Screening crystals that contain tellurium for a target band gap

The aim is to find which of 9 crystals that contain tellurium has a band gap of 0.447 eV, within 0.060 eV. The band gap is calculated for one candidate at a time with PBEsol in GPAW.

Earlier calculations provide the volume per atom of all candidates. They are collected in the table below.

```
candidate    structure  volume per atom (Å³)
Ga2HgTe4           I-4                  31.3
CdHg3Te4         P-43m                  34.4
Nb3Te4          P6_3/m                  25.1
Na2Ga2Te3Se       Fmm2                  26.4
Cs4Hg2TeS3          Pm                  38.7
CoPdTeO            R3m                  15.6
Ca2MgTe3         P-3m1                  29.3
AgTe2Se         I4/mmm                  24.7
Ni3Te2          P2_1/m                  16.6
```

To steer the search, the trend from earlier results for crystals that contain tellurium is used. Where the volume per atom is larger, the band gap is mostly larger as well. The first candidate is Ca2MgTe3, with a band gap of 1.507 eV. Above target. Next is Ni3Te2, chosen for its smaller volume per atom (16.6 Å³), with the result 0.000 eV. Below target. Next is AgTe2Se, chosen for its larger volume per atom (24.7 Å³), with the result 0.000 eV. The result is too low, so the next candidate has a larger volume per atom: Na2Ga2Te3Se, at 26.4 Å³. It gives 0.376 eV. Result of the search: no match. To meet the target of 0.447 eV, the wanted crystal should have a volume per atom between 26.4 Å³ and 29.3 Å³, judging from the computed values and the rule used to choose candidates. No untried candidate lies in this range. The best result was 0.376 eV, for Na2Ga2Te3Se.